### Adjustment of pressure to reach the required change in volume per atom of BaSeO4 (F-43m)

The task is to determine the pressure that brings the change in volume per atom of BaSeO4 (F-43m) to -13.631 % within 0.400 %. All runs use PBEsol in VASP 6.6.1. Calculations can be carried out for 2.5, 5, 7.5 and 10 GPa only, and at no other setting.

A first calculation at 7.5 GPa returns -11.210 %. Since the result exceeds the target and a single point gives no direction, a probe at 5 GPa follows. It returns -8.336 %. From a straight line through the two latest results, the target falls at roughly 9.6 GPa. The closest available setting is 10 GPa. It yields -13.590 %. The result meets the target of -13.631 % within tolerance. The search ends after three runs.